**Finding the share of Sn replaced by Pb that gives SnF3 (Fm-3m) a target density**

We want the density of SnF3 (Fm-3m) to come to 4.53 g/cm³, give or take 0.06 g/cm³, and we look for the share of Sn replaced by Pb that does this. Each run is an r2SCAN calculation in VASP 6.6.1. Our choice is restricted to 0, 25, 75 and 100 %, because these are the only settings at which a run can be done.

The starting run at 0 % comes out at 3.54 g/cm³.

The first run used a setting at one end of the range, and its value came out too low. That leaves only settings on one side, so the next run uses 75 %, which gives 4.53 g/cm³. This is close enough to 4.53 g/cm³, so the search is complete after two runs.